The biaxial strain in the (0001) plane giving Zn3Cd3Se2S4 (P3m1) a volume per atom of 22.733 Å³ (within 0.060 Å³) is sought. Each run uses PET-MAD-S 1.6 in UPET. Runs are available only at -3, -2, -1 and 0 %.

Start at -2 %. Result: 22.845 Å³.

-3 % was chosen next because stretching a crystal usually gives it more volume and the value so far is too high. It gives 22.541 Å³. Neither -3 % nor -2 % gives a value within tolerance, although the target of 22.733 Å³ lies between the two results and no setting exists between them. -2 % is nearer, at 22.845 Å³. Interpolated setting for the target: about -2.4 %.